Which of 11 crystals that contain selenium has a minimum direct gap of 1.2 eV, within 0.1 eV? Each candidate is calculated in turn. The calculations use PBE in SIESTA. Relaxation of the structures was done first, with PBEsol.

The table below gives the known mean atomic mass of each candidate.

```
candidate,mean atomic mass (u)
Pb2SeSO6 (Pm),62.1
Ba2Bi2Se3O2 (C2/m),106.8
FeTeSe (Pmn2_1),87.5
Mg6SeS5 (P3m1),32.1
Zr3HfSe8 (P-43m),90.3
RuSe2 (Pnnm),86.3
Pb5Te4Se (R-3m),162.5
Pb5Se2S3 (R-3m),129.0
Ta2Pt3Se8 (Pbam),121.5
LiLaW2Se8 (I-4),95.4
ZnCd4HgTe4Se2 (P3m1),115.3
```

Among crystals that contain selenium, a higher mean atomic mass mostly goes with a smaller minimum direct gap. Earlier results show this. The choice of candidate follows from it. The opening candidate is Zr3HfSe8, with a result of 0.5 eV. The result is too low. Next comes RuSe2, with a lower mean atomic mass of 86.3 u. Its value is 1.2 eV. That is the crystal looked for. No further candidates are needed.